Using WC in FLEUR MaX-R8.1, we searched among 15 crystals that contain nitrogen for one whose minimum direct gap is 1.85 eV, allowing a deviation of 0.06 eV, and calculated the candidates one by one. We took the crystal structures as relaxed earlier with PBEsol. We started from the known mean atomic mass of all candidates, given in the table below.

| candidate | structure | mean atomic mass (u) |
|---|---|---|
| Si3Ge2SnN8 | C2/m | 32.88 |
| YScGaN3 | P3m1 | 40.93 |
| Sc2AlN3 | C2/m | 26.49 |
| YSc2AlN4 | Cm | 32.73 |
| GaInN2 | P-4m2 | 53.14 |
| Ca2HN | P-3m1 | 23.79 |
| LuSc2InN4 | P2/m | 54.47 |
| Y2Ga3N5 | I4/mmm | 45.70 |
| Y2AlN3 | P-3m1 | 41.14 |
| Al5InN6 | P3m1 | 27.81 |
| Sc3InN4 | R-3m | 38.21 |
| YSc6InN8 | C2/m | 36.59 |
| YScAlN3 | Imm2 | 33.81 |
| Y2In5N7 | R-3m | 60.71 |
| HfGe5N8 | R-3m | 46.69 |

Within crystals that contain nitrogen, earlier results show the mean atomic mass and the minimum direct gap moving in opposite directions for the most part, with a higher mean atomic mass mostly meaning a smaller minimum direct gap, and this informed the order of the search. Our starting point was Sc2AlN3, for which the calculation gave 0.83 eV. The result was too low. We therefore chose a candidate with a lower mean atomic mass, Ca2HN with 23.79 u, and obtained 1.81 eV. This is the crystal that was sought, so the search ended here after two runs.